Among 11 crystals that contain indium, we look for one with a band gap of 1.20 eV, to within 0.05 eV. Candidates are calculated one after another with LDA (VWN) in FLEUR. The structures used here are those relaxed with r2SCAN. The candidates, with their known mean atomic mass:

| candidate | mean atomic mass (u) |
|---|---|
| Ti3In (P6_3/mmc) | 64.61 |
| Cs2InAgCl6 (Fm-3m) | 70.12 |
| In2O3 (C2/m) | 55.53 |
| Sc3In2N5 (Immm) | 43.45 |
| LuYIn6 (P4/mmm) | 119.10 |
| AlIn2P3 (I-4m2) | 58.26 |
| InTlTe2 (I4/mcm) | 143.60 |
| AlInCdTe4 (I-4) | 109.23 |
| Al2GaInP4 (Amm2) | 45.30 |
| In2Sn (antifluorite) | 116.12 |
| AlInSe3 (R-3) | 75.74 |

For crystals that contain indium, earlier results indicate that the band gap is mostly smaller where the mean atomic mass is higher. The choice of candidates follows this trend.

The search begins with InTlTe2, which gives 0.50 eV.

Too low. Next is a crystal with a lower mean atomic mass, namely AlInCdTe4 (109.23 u), which gives 1.18 eV.

This crystal meets the target 1.20 eV within the tolerance, so it is the one sought. The search ends after two runs.